The task is to find, among 8 crystals of space group Pmn2_1, a crystal whose band gap is 0.50 eV within 0.10 eV. I run LDA in GPAW 26.7.0 for one candidate after another. The crystal structures come from an earlier relaxation with rev-vdW-DF2.

Below is the mean atomic mass of all candidates, known before the search.

```
candidate	mean atomic mass (u)
SnPbSe2	121.0
MgGeF4	28.8
MgPbF4	51.2
MgSnF4	36.5
Mo2TeS3	69.3
SnPbTeSe	133.1
SnPbTeS	121.4
Re2TeS3	99.4
```

I choose the candidates using a trend from earlier results: among crystals of space group Pmn2_1, the band gap is mostly smaller where the mean atomic mass is higher.

1. I begin the search with SnPbTeS and obtain 0.25 eV.
2. I need a higher value, so I go to a crystal with a lower mean atomic mass. For SnPbSe2, with 121.0 u, I get 0.49 eV.

It matches the target of 0.50 eV within the tolerance, so this is the crystal I was looking for.